Among 9 crystals of three elements, one with a formation energy of −0.528 eV/atom (tolerance 0.070 eV/atom) is sought. Each candidate is calculated in turn with PBEsol in VASP.

Candidates with their known mean atomic mass:

\begin{tabular}{lrr}
\hline
candidate & structure & mean atomic mass (u) \\
\hline
CoRu6Mo3 & P3m1 & 95.32 \\
Ga5As3P2 & Cm & 63.53 \\
Mg3Zn5S8 & Pm & 41.02 \\
CoPdB & Fmmm & 58.72 \\
Ca3GeO & Imma & 41.77 \\
GaCuTe2 & I-42d & 97.12 \\
FeCuBr4 & Cmmm & 73.17 \\
Zn2Ge2Pb & I4/mmm & 96.64 \\
LiPtF6 & R-3 & 39.50 \\
\hline
\end{tabular}

In earlier results for crystals of three elements, mean atomic masses and formation energies mostly rise together, a higher mean atomic mass going with a higher formation energy. This guides the choice. The first candidate is Ca3GeO, with a formation energy of −1.641 eV/atom. Too low. Next is CoRu6Mo3, whose mean atomic mass is higher (95.32 u). Result: 0.110 eV/atom. By a straight line through the last two results, the target lies at a mean atomic mass of about 75.81 u, so FeCuBr4 (73.17 u) is next: −0.487 eV/atom. This matches −0.528 eV/atom within the tolerance, so this crystal is the one looked for.